**Reaching a target density in Al2AsP (P3m1) by varying the biaxial strain in the (0001) plane**

Goal: a density of 2.83 g/cm³ for Al2AsP (P3m1), within 0.01 g/cm³, by choosing the biaxial strain in the (0001) plane. Method: PBE, run in VASP 6.6.1. Only the settings 0, +1.2, +2.4 and +3.6 % are open to us.

The search starts at 0 %, which gives 3.00 g/cm³. At this point the value is too high. A known fact helps here: stretching a crystal usually lowers its density. It points the search toward +1.2 %. The value for +1.2 % is 2.94 g/cm³. Fitting a straight line to the last two runs gives about +3.4 %. So the next run is at +3.6 %. It gives 2.83 g/cm³. This meets the target within the tolerance. The search took three runs.